## Finding the biaxial strain in the (11-20) plane that gives TiRu2BiO6 (R3) a chosen volume per atom

Question: at which biaxial strain in the (11-20) plane does the volume per atom of TiRu2BiO6 (R3) reach 11.93 Å³, within 0.01 Å³? Calculations with MACE-MPA-0 in MACE answer it. Only the settings 0, +1, +2 and +3 % are available for runs.

A first run at 0 % yields 11.84 Å³.

So far the value is too low, and stretching a crystal usually gives it more volume. Hence the next run uses +2 %. Result: 11.93 Å³.

That is within the tolerance. The search stops here, after two runs.